Search among 15 crystals with the wurtzite structure for a lattice parameter c of 5.25 Å, within 0.08 Å. Each candidate is calculated separately with optB88-vdW, using SIESTA.

The candidates, with their known mean atomic mass:

```
candidate,mean atomic mass (u)
HgSe,140
LiBr,43
ZnO,41
SnC,65
ZnS,49
TaN,97
BN,12
CdSe,96
HgS,116
SiC,20
MgSe,52
InAs,95
GeTe,100
GaN,42
InN,64
```

For crystals with the wurtzite structure, earlier results indicate that the lattice parameter c is mostly larger where the mean atomic mass is higher. The choice of candidates follows this trend.

1. First candidate: TaN, with 6.13 Å.
2. Since the value exceeds the target, we move to a lower mean atomic mass and take InN, whose mean atomic mass is 64 u. The result is 5.83 Å.
3. Too high, so a lower mean atomic mass is chosen: ZnO, at 41 u. Result: 5.27 Å.

The result is within the tolerance, so this is the crystal that was looked for.